## Which of the crystals of space group P-3m1 has the wanted band gap

Which of 10 crystals of space group P-3m1 has a band gap of 1.440 eV, to within 0.060 eV? The band gap is calculated with SCAN in GPAW 26.7.0, one candidate at a time. The structures used here were relaxed in advance at the PBEsol level. The candidates, with their known mean atomic mass:

| candidate | mean atomic mass (u) |
|---|---|
| Mg3P2 | 27.0 |
| Au3P | 155.5 |
| ScInCu2O4 | 43.9 |
| GaIn2P3 | 65.4 |
| HfTi2N3 | 52.7 |
| MgAl2C2 | 20.5 |
| Mg3Sb2 | 63.3 |
| Mg3As2 | 44.6 |
| Si2Ge | 42.9 |
| TaNbC2 | 74.5 |

In earlier results for crystals of space group P-3m1, the band gap was mostly smaller where the mean atomic mass was higher. This rule, limited to crystals of space group P-3m1, informs the selection.

TaNbC2 is calculated first and gives 0.000 eV.

Since the value is too low, MgAl2C2 is chosen for its lower mean atomic mass of 20.5 u. Its result is 2.053 eV.

On a linear estimate the target needs a mean atomic mass of about 36.6 u. Among the remaining candidates, Si2Ge is closest at 42.9 u. Its result is 0.772 eV.

Joining the last two points with a straight line gives a mean atomic mass near 31.2 u. Mg3P2, with 27.0 u, is nearest among the rest and gives 1.589 eV.

The search has come to an end with no match for 1.440 eV. Judging by the results and the rule behind the search, the mean atomic mass ought to be between 27.0 u and 42.9 u. None of the untried candidates sits in that band. Of those tried, Mg3P2 was nearest, with 1.589 eV.